Effect of share of B replaced by In on the shear modulus of BN (zinc blende)

Goal: find the share of B replaced by In at which BN (zinc blende) has a shear modulus of 101.21 GPa, within 7.00 GPa. We use PBEsol calculations in VASP. The data set covers 0, 25, 50, 75 and 100 % and no other settings.

We start at 100 %. This gives 52.84 GPa. The first run used a setting at one end of the range. Its result was too low. Only settings on one side are left. The next run uses 75 % and gives 79.79 GPa. A linear estimate places the target at about 55 %. So the next run is at 50 %, which gives 114.03 GPa. The results for 50 % and 75 % lie on either side of 101.21 GPa. No setting lies between them. Neither result is within the tolerance. The best one is 50 %, which gives 114.03 GPa. A straight line gives about 59 % for the target.